Tuning the density of ZnSe (P4/nmm) by biaxial strain in the (001) plane

I want to know at what biaxial strain in the (001) plane the density of ZnSe (P4/nmm) comes to 5.547 g/cm³, within 0.004 g/cm³, and I determine this from PBE+D3(BJ) calculations run in the unnamed plane-wave code. The settings open to me are -3, -1.5, 0, +1.5 and +3 %. Nothing in between can be run.

My first setting was 0 %, which gives 5.560 g/cm³. Status: the value is too high. From physics, stretching a crystal usually lowers its density. I therefore ran +1.5 % next, which returned 5.538 g/cm³. The search ends without a match. Between the neighbouring settings 0 % and +1.5 % the result crosses 5.547 g/cm³, but neither run is within tolerance. I record +1.5 % as the closest, with 5.538 g/cm³, and estimate by straight-line interpolation that 5.547 g/cm³ would be reached at about +0.9 %.